At which biaxial strain in the (001) plane does the minimum direct gap of Ge (P4_32_12) come to 0.351 eV, within 0.010 eV? This was determined from PBEsol calculations in GPAW. Calculations can be carried out at -0.5, 0, +0.5 and +1 % only.

A first calculation was made at 0 %, giving 0.430 eV. Because the value lies above the target and the direction is unknown after one run, a run at +1 % followed. It gives 0.255 eV. A straight line through the last two runs reaches the target at about +0.45 %. The nearest available setting is +0.5 %, which gives 0.347 eV. The target of 0.351 eV is thus met within tolerance, and the search stops here.